Matching a target density within a set of crystals that contain oxygen

We calculate the density of 13 crystals that contain oxygen one by one with rigid-ion Morse in LAMMPS until one reaches 2.01 g/cm³ within 0.10 g/cm³. Each candidate comes with a known mean atomic mass, collected in the table below.

| candidate | mean atomic mass (u) |
|---|---|
| ScAlO3 (R3c) | 24 |
| MgZrAl2O6 (Pmma) | 27 |
| Si3SnO8 (Fmm2) | 28 |
| Sr7CaTi8O24 (Pm-3m) | 36 |
| ZrSi2GeO8 (Pm) | 29 |
| Mg2ZrTiO6 (Fm-3m) | 28 |
| TiSi2SnO8 (Pmmm) | 29 |
| CaMgO2 (Imma) | 24 |
| GeO2 (C2/m) | 35 |
| SiO2 (P6_3/mmc) | 20 |
| Sr2CaTi2O7 (I4mm) | 35 |
| ZrSiGe2O8 (Pmmm) | 33 |
| CaMnO2 (Pmmn) | 32 |

The choice follows a trend from earlier results for crystals that contain oxygen: where the mean atomic mass is higher, the density is mostly higher as well. Our first calculation, for GeO2, gives a density of 5.85 g/cm³. To bring the result down, we take a crystal with a lower mean atomic mass, namely SiO2 at 20 u. Its result is 1.96 g/cm³. The value lies within the tolerance, so this is the crystal in question and no further candidates need checking.